The aim is to find, among 11 crystals that contain arsenic, one with a band gap of 2.1 eV within 0.1 eV. Candidates are calculated one after the other with HSE06@PBE in GPAW. Before these calculations, all structures had been relaxed with PBEsol. The table below gives the known mean atomic mass of every candidate.

```
candidate     structure  mean atomic mass (u)
Al3As2P           I-4m2                  43.6
Al2BAsP2          I-4m2                  33.6
MgAs2O6        P4_2/mnm                  30.0
Al2BSb2As            Cm                  63.9
Al2BAs3            Imm2                  48.3
AlGa7As5P3           Pm                  61.4
CdAgAsO4           Cmcm                  51.3
In6AsP5            P3m1                  76.6
Al2In2SbAsP2         Pm                  67.8
Al8AsP7            P3m1                  31.7
La2AsN             P3m1                  91.7
```

Earlier results for crystals that contain arsenic show that those with a higher mean atomic mass mostly have a smaller band gap. This trend guides the choice of candidates. The search begins with AlGa7As5P3. Its band gap is 1.8 eV. The result falls short of the target. The next candidate therefore has a lower mean atomic mass: CdAgAsO4 (51.3 u), which gives 1.8 eV. The value is too low, so we turn to Al3As2P, whose mean atomic mass is lower at 43.6 u. Its result is 2.1 eV. With a result inside the tolerance, this is the crystal sought, found after three runs.